# Locating the pressure at which NbCoO4 (Cmmm) reaches a target lattice parameter c

Calculations with PBEsol in VASP 6.6.1 determine at which pressure the lattice parameter c of NbCoO4 (Cmmm) comes to 2.959 Å within 0.002 Å. The available settings are limited to 0, 5, 10 and 15 GPa.

The search begins at 0 GPa, which gives 2.971 Å. The current value is too high. Since pressure usually shortens the lattice parameters, the next run uses 5 GPa and gives 2.958 Å. The search therefore ends after two runs, since the result falls within the tolerance.